# Screening films with (100) faces that contain oxygen by ionisation energy

We have 15 films with (100) faces that contain oxygen. We want one with an ionisation energy of 5.67 eV, give or take 0.20 eV. Each candidate is calculated in turn with HSE06 in VASP. These calculations use structures that were relaxed with PBEsol. The following table lists the band gap of the candidates. All values come from earlier calculations.

```
candidate,crystal structure,film,band gap (eV)
GaInO3(100),C2/m,12.7 Å,3.468
ZrGeO4(100),I-4m2,5.7 Å,4.313
Ca4P2O(100),I4/mmm,8.9 Å,1.326
ZrO2(100),P4_2/mnm,9.7 Å,5.691
BaBiBrO2(100),I4mm,8.1 Å,2.982
Sn5S2O8(100),–,"12 Å, S at the surface",0.662
MgGeO3(100),C2/m,18.5 Å,4.615
ScInO3(100),C2/m,11.5 Å,3.613
KLaTiO4(100),P4/nmm,7.6 Å,4.383
ZrTiO4(100),Pmn2_1,5.8 Å,5.738
HfTiO4(100),I-4m2,7.8 Å,4.632
Mg4ZnO5(100),–,"9 Å, Mg at the surface",1.212
La2Zn2SbPO2(100),–,"8 Å, P at the surface",1.407
SiO2(100),Pna2_1,12.7 Å,4.029
HfWO4(100),P2_1,9.8 Å,0.860
```

The trend holds within films with (100) faces that contain oxygen. Earlier results link a larger band gap to a higher ionisation energy in most cases. So the band gap guides the choice.

We calculate ZrGeO4(100) first. Its ionisation energy is 7.50 eV. The result is too high. GaInO3(100) has a smaller band gap, namely 3.468 eV. It comes out at 7.80 eV. The result for GaInO3(100) moved away from the target, against the rule of thumb. So the band gap is not all that counts. The search continues. We are above the target. We pick a crystal with a smaller band gap. That is La2Zn2SbPO2(100), with 1.407 eV, and it gives 3.09 eV. The linear estimate from the last two results is a band gap of about 2.536 eV. Among the remaining candidates, BaBiBrO2(100) is nearest, with 2.982 eV. The result is 5.54 eV. That crystal meets the target of 5.67 eV. The search ends after four runs.